The search seeks, among 12 crystals with the rock-salt structure, one with a Grüneisen parameter of 1.84 to within 0.03, calculating each candidate in turn with LDA in Quantum ESPRESSO 7.5. For each candidate, the formation energy from earlier calculations is as follows.

```
candidate  formation energy (eV/atom)
SrS                            −2.331
SrO                            −3.108
CaO                            −3.370
SnSe                           −0.440
ZnO                            −1.581
MgO                            −3.081
YSe                            −1.913
TiN                            −2.196
ZrN                            −2.195
SrSe                           −2.125
NbC                            −0.629
MgS                            −1.599
```

In earlier results for crystals with the rock-salt structure, those with a higher formation energy mostly showed a larger Grüneisen parameter. Candidates are chosen with this in mind.

1. The first candidate, NbC, gives a Grüneisen parameter of 1.91.
2. The value is too high. ZnO is calculated next, because its formation energy of −1.581 eV/atom is lower. The result is 2.08.
3. The result for ZnO moved away from the target, against the rule of thumb, so formation energy is not the only factor. To lower the result, SrS, with a lower formation energy of −2.331 eV/atom, is calculated next: 1.41.
4. A straight line through the last two results puts the target at a formation energy of about −1.850 eV/atom. Of those left, YSe comes nearest (−1.913 eV/atom) and gives 1.82.

This crystal is therefore the one sought, and the search ends.